# Cu3Sn (Pmmn): adjusting strain along [010] under uniaxial stress to reach a set mean nearest-neighbour distance

Task: find the strain along [010] under uniaxial stress at which the mean nearest-neighbour distance of Cu3Sn (Pmmn) reaches 2.600 Å, within 0.001 Å. Calculations with r2SCAN in VASP answer this. Runs are possible only at -2.4, -1.2, 0, +1.2 and +2.4 %.

A first calculation at +2.4 % returns 2.618 Å. Because stretching a crystal usually moves its atoms apart, a value that is too high calls for a move toward 0 %. There the result is 2.612 Å. The last step went the right way but not far enough. Next comes -2.4 %, further on. It gives 2.600 Å. Here the search ends, since the result is within the tolerance.